## Using biaxial strain in the (0001) plane to adjust the volume per atom of GaInSbP (P3m1)

Calculations with PBE+D3(BJ) in GPAW 26.7.0 are used to answer one question: at which biaxial strain in the (0001) plane does GaInSbP (P3m1) reach a volume per atom of 28.16 Å³, within 0.10 Å³? Runs can only be made at -2.4, -1.2, 0, +1.2 and +2.4 %.

At 0 %, the starting point, the value comes out as 27.08 Å³. Here the result is too low. Since stretching a crystal usually gives it more volume, we can tell where to look rather than guess. The next run uses +1.2 %, and it yields 27.58 Å³. A straight line through the last two runs reaches the target at about +2.6 %. The nearest available setting is +2.4 %, which gives 28.10 Å³. The run at +2.4 % gives 28.10 Å³, which is close enough to 28.16 Å³. The search ends after three runs.